For Ca2WTeO8 (I-4), we look for the biaxial strain in the (100) plane that brings the mean nearest-neighbour distance to 1.911 Å, to within 0.001 Å, using r2SCAN calculations in VASP. For this, the options are -3, -2, -1 and 0 %, with nothing outside that list.

The search opens with a run at 0 %. The result is 1.920 Å.

The value so far is too high. Since stretching a crystal usually moves its atoms apart, the next run uses -1 %, which gives 1.916 Å.

Drawing a straight line through the last two results puts the target near -2.2 %. We run the nearest available setting, -2 %, and get 1.913 Å.

A linear estimate from the last two runs points to about -2.7 %. The closest setting we can use is -3 %, and it gives 1.911 Å.

This is close enough to 1.911 Å, and the search ends.